The aim is to find the biaxial strain in its plane for which PdPtAsI (single layer) has a film height of 3.554 Å, with a tolerance of 0.010 Å. Each run is a calculation with PET-OMAD-S in UPET. Results can be looked up for the settings -1, 0, +1 and +2 %, but not for any intermediate setting.

The search begins with a run at 0 %. The result is 3.517 Å.

That is too low, and one run alone does not show which way to go, so a second run is made at +1 %. It gives 3.451 Å.

A straight line through the two latest points meets the target at roughly -0.6 %, so the next run is at the nearest available setting, -1 %. It yields 3.587 Å.

For the settings available, 3.554 Å cannot be hit. It lies between the results of the neighbouring settings -1 % and 0 %, and neither is within the tolerance. The nearest result is 3.587 Å, from -1 %. Drawing a straight line between the two gives about -0.5 % for the target.